Task for Ba2HfTiO6 (P4/mmm): tune the pressure until the lattice parameter a hits 4.074 Å, within 0.004 Å. All runs use PBE in VASP 6.6.1. The only settings we can calculate are 0, 2.5, 5, 7.5 and 10 GPa.

First run at 0 GPa: 4.134 Å. We know that pressure usually shortens the lattice parameters. With the value too high, the next setting is 2.5 GPa, and it returns 4.113 Å. From the last two runs a straight line gives roughly 7.1 GPa. We take 7.5 GPa as the nearest setting. Result: 4.075 Å. This is within the tolerance, so the search stops here.